Which of 12 crystals that contain aluminium has a band gap of 0.62 eV, within 0.10 eV? We calculate the band gap for one candidate at a time, with revPBE+D3 in SIESTA. Before these calculations, the structures had been relaxed with a different method, PBE. For guidance we use the mean atomic mass, which is known for all candidates:

\begin{tabular}{lrr}
\hline
candidate & structure & mean atomic mass (u) \\
\hline
NaAlAsI & Fmmm & 62.95 \\
AlInCu2O4 & P312 & 41.61 \\
AlGaBi2 & Cm & 128.67 \\
AlInCu2O4 & P-31m & 41.61 \\
AlN & P6\_3/mmc & 20.49 \\
AlGaIn2As3P & R3m & 72.76 \\
GaAlN2 & Cm & 31.18 \\
AlInCu2O4 & P-3m1 & 41.61 \\
GaAlSb2 & Cm & 85.06 \\
GaAlP2 & Cm & 39.66 \\
GaAlAs2 & Cm & 61.64 \\
Al2In2As3P & R3m & 67.42 \\
\hline
\end{tabular}

Earlier results show a rule for crystals that contain aluminium: if the mean atomic mass is higher, the band gap is mostly smaller. The choice follows this rule. We start with AlInCu2O4 (P-31m). Its band gap comes out as 0.94 eV. The result is above the target, so we move to a higher mean atomic mass. The crystal GaAlAs2, at 61.64 u, gives 1.06 eV. The rule of thumb fails for GaAlAs2: its result moved away from the target. The mean atomic mass is not the whole story, so we go on. To come down, we choose AlGaIn2As3P, whose mean atomic mass is higher, at 72.76 u. Its result is 0.17 eV. From the last two results, a linear estimate gives a mean atomic mass of about 67.14 u. We take Al2In2As3P, the nearest remaining crystal at 67.42 u, and get 0.70 eV. That matches 0.62 eV closely enough, and we have found our crystal.